## Screening sheets that contain indium for a target in-plane Young's modulus

This brief records a search among 8 sheets that contain indium for an in-plane Young's modulus of 44.58 N/m (tolerance 1.00 N/m). Each candidate is calculated in turn with VASP 6.6.1 at the PBE level. Earlier calculations provide the mean nearest-neighbour distance for every candidate, as given in the following table.

| candidate | mean nearest-neighbour distance (Å) |
|---|---|
| InBr | 3.0263 |
| In2S3 | 2.6020 |
| InBiPBr | 2.8495 |
| InI | 3.2433 |
| InBiPF | 2.5638 |
| InCl | 2.8517 |
| InBiTe2S | 2.8994 |
| GaInTe2 | 2.7243 |

For sheets that contain indium, previous results indicate that the in-plane Young's modulus is mostly lower where the mean nearest-neighbour distance is larger. The choice of candidates is guided accordingly.

The search starts with InBiTe2S, and the result is 38.01 N/m. Being too low, the last result points to a smaller mean nearest-neighbour distance. InBiPBr, with 2.8495 Å, is calculated next and gives 38.26 N/m. The value lies below the target. Moving to a smaller mean nearest-neighbour distance, the next choice is GaInTe2 (mean nearest-neighbour distance: 2.7243 Å), with the result 44.69 N/m. The search concludes with GaInTe2, which gives 44.69 N/m. In all, three runs were made.